We searched 12 crystals that contain phosphorus for a maximum zone-centre phonon frequency without LO shift of 274 cm⁻¹ (within 20 cm⁻¹). The maximum zone-centre phonon frequency without LO shift of each candidate was computed in turn with PET-MAD-S 1.6 in UPET 0.3.1.

Each candidate's mean nearest-neighbour distance is already available from earlier calculations, and we list these values here.

| candidate | structure | mean nearest-neighbour distance (Å) |
|---|---|---|
| ZnHgP | half-Heusler | 2.71 |
| Al2Ga3InP3N3 | P31m | 2.07 |
| NbP | rock salt | 2.54 |
| Al2In4Sb5P | P3m1 | 2.67 |
| InSi2PO8 | I-4m2 | 1.69 |
| In7AsP6 | Cm | 2.56 |
| AlSbP2 | Cm | 2.41 |
| AlGa2In3P6 | Cm | 2.41 |
| Cd2Si2Sb3P | C2 | 2.47 |
| AlGa3Bi3P | Cm | 2.56 |
| InBAsP | P3m1 | 2.15 |
| Ga3P2N | P3m1 | 2.15 |

We are guided by earlier results for crystals that contain phosphorus, in which a larger mean nearest-neighbour distance mostly came with a lower maximum zone-centre phonon frequency without LO shift.

First in line is Ga3P2N. Its maximum zone-centre phonon frequency without LO shift is 590 cm⁻¹.

Since the value is too high, the next candidate should have a larger mean nearest-neighbour distance. We chose NbP, with 2.54 Å, and found 279 cm⁻¹.

The search ends with NbP, which gives 279 cm⁻¹ and so meets the target after two runs.